Finding the pressure at which Cu (fcc) reaches a given elastic constant C44

Using PBEsol in VASP, we search for the pressure at which the elastic constant C44 of Cu (fcc) lies within 0.7 GPa of 105.3 GPa. Only the settings 0, 1.5, 3, 4.5 and 6 GPa are open to calculation, so the search proceeds over this list alone.

A first calculation at 0 GPa yields 91.7 GPa.

The first run sat at the very edge of the available settings, and its value came out too low. That leaves only one direction in which to move, so the next run uses 3 GPa. The result is 98.4 GPa.

From a linear estimate through the last two runs, the target should lie near 6.1 GPa. The closest setting on offer is 6 GPa, which gives 105.2 GPa.

This is within the tolerance of the target, so the search ends here.